**Finding a crystal with the wanted mean nearest-neighbour distance among crystals with the rock-salt structure that contain chlorine**

We look for a crystal with a mean nearest-neighbour distance of 2.58 Å, give or take 0.03 Å, among 8 crystals with the rock-salt structure that contain chlorine. The mean nearest-neighbour distance is computed for one candidate after another, with MACE-MPA-0 in MACE. The following table gives the known mean atomic mass of each candidate.

| candidate | mean atomic mass (u) |
|---|---|
| RbCl | 60.5 |
| CuCl | 49.5 |
| TlCl | 119.9 |
| KCl | 37.3 |
| LiCl | 21.2 |
| CsCl | 84.2 |
| AgCl | 71.7 |
| NaCl | 29.2 |

Past results for crystals with the rock-salt structure that contain chlorine point the way: a higher mean atomic mass has mostly come with a larger mean nearest-neighbour distance, and the choice follows from that. First up is NaCl, with a mean nearest-neighbour distance of 2.86 Å. Being too high, this points towards a lower mean atomic mass. The candidate LiCl, with a mean atomic mass of 21.2 u, gives 2.59 Å. This is the crystal we were looking for, so the search stops here.